## Finding the strain along [100] under uniaxial stress that gives NiPtGe2 (Pmc2_1) a chosen uniaxial stress

For NiPtGe2 (Pmc2_1), we look for the strain along [100] under uniaxial stress at which the uniaxial stress comes to 0.668 GPa, within 0.060 GPa. Each run is a calculation with PET-OMat-S in UPET 0.3.1. Calculations are available only at the following settings: -1, -0.5, +0.5 and +1 %.

We start at +0.5 % and obtain 0.304 GPa.

The value so far is too low. Since more stretching needs more tensile stress, the next setting should lie on the side this indicates, so we try +1 %. It gives 0.645 GPa.

That is close enough to 0.668 GPa, and the search stops after two runs.